A search over strain along [0001] under uniaxial stress for a chosen mean nearest-neighbour distance of TiNbAlC (P-6m2)

To find the strain along [0001] under uniaxial stress at which TiNbAlC (P-6m2) had a mean nearest-neighbour distance of 2.314 Å, within 0.001 Å, a series of PET-MAD-S 1.6 calculations was run in UPET. The calculations were restricted to the settings 0, +1, +2 and +3 %, and no other values were accessible.

The first run, at +1 %, gave 2.318 Å. The result up to this point had been too high. As stretching a crystal usually moves its atoms apart, 0 % lay on the side that should correct this, and it gave 2.314 Å. This met the target: at 0 %, the result was 2.314 Å.